For ScRu (CsCl type), the pressure is sought that brings the Fermi velocity to 5.941 ×10⁵ m/s, within 0.030 ×10⁵ m/s, using PBEsol calculations in Quantum ESPRESSO 7.5. Only the settings 0, 4, 8, 12 and 16 GPa can be computed.

At 0 GPa, the first run yields 5.319 ×10⁵ m/s. Since the first run sat at the edge of the available settings and fell short of the target, the search can move in one direction only. 4 GPa comes next and yields 5.475 ×10⁵ m/s.

Drawing a straight line through the last two points puts the target near 15.9 GPa. At 16 GPa, the nearest available setting, the value is 5.931 ×10⁵ m/s. That result meets the target of 5.941 ×10⁵ m/s within the tolerance. The search stops after three runs.